Selection from crystals that contain lithium by elastic constant C11

Among 14 crystals that contain lithium, one with an elastic constant C11 of 46.52 GPa, within 5.00 GPa, was to be found. Candidates were calculated one at a time with LDA in SIESTA 5.4.2. The volume per atom of each candidate is known from earlier calculations and is listed below.

| candidate | structure | volume per atom (Å³) |
|---|---|---|
| Li2MgPb | Heusler | 18.5 |
| LiAu | CsCl type | 13.8 |
| LiAlPtSn | F-43m | 15.8 |
| Li3As | Fm-3m | 13.6 |
| LiInO2 | P4/nmm | 11.2 |
| LiGa2Pd | Heusler | 13.7 |
| Ba2LiBrO6 | Fm-3m | 12.5 |
| LiGa2Ru | Heusler | 13.1 |
| LiTaO3 | cubic perovskite | 11.8 |
| LiAgCl2 | R-3m | 17.7 |
| LiAlS2 | P3m1 | 19.0 |
| Li3Bi | Fm-3m | 17.7 |
| NaLi5P2 | P3m1 | 15.4 |
| LiInS2 | P3m1 | 21.8 |

Earlier results for crystals that contain lithium show that those with a larger volume per atom mostly have a lower elastic constant C11, and this was used to guide the choice of candidates.

First, Ba2LiBrO6 was calculated, with a result of 159.97 GPa. To bring the result down, NaLi5P2 was taken next, as its volume per atom of 15.4 Å³ is larger. It gave 94.83 GPa. The result exceeded the target, and LiAlPtSn, whose volume per atom was 15.8 Å³, was chosen for its larger volume per atom. It gave 127.24 GPa. The result for LiAlPtSn moved away from the target, against the rule of thumb, so the volume per atom is not all that counts. The search was continued. To bring the result down, LiAgCl2 was taken next, as its volume per atom of 17.7 Å³ is larger. It gave 65.07 GPa. From a straight line through the last two results, a volume per atom of about 18.3 Å³ would be needed. Li2MgPb, with 18.5 Å³, is the closest of those left and gave 48.13 GPa. This agrees with the target of 46.52 GPa within the tolerance, and the search was concluded with this crystal. In total, five runs were made.